Setting the minimum direct gap of GaN (wurtzite) by varying the shear strain between [1-100] and [0001]

In this section I look for the shear strain between [1-100] and [0001] that brings the minimum direct gap of GaN (wurtzite) to 1.83 eV, within 0.01 eV, with calculations done in Quantum ESPRESSO at the PBEsol level. Only the settings 0, +1.5, +3 and +4.5 % were available for the runs.

Starting at +1.5 %, the calculation returns 1.89 eV.

This is too high, and one run alone does not show which way to go, so a second run was made at +3 %, which gives 1.85 eV.

Since the last change moved the value the right way but not far enough, I went further to +4.5 %, where the result is 1.80 eV.

Neither +3 % nor +4.5 % meets the tolerance, although the target of 1.83 eV lies between their results and the two settings are neighbours. The closest result is 1.85 eV, from +3 %. Drawing a straight line between both results gives about +3.6 % for the target.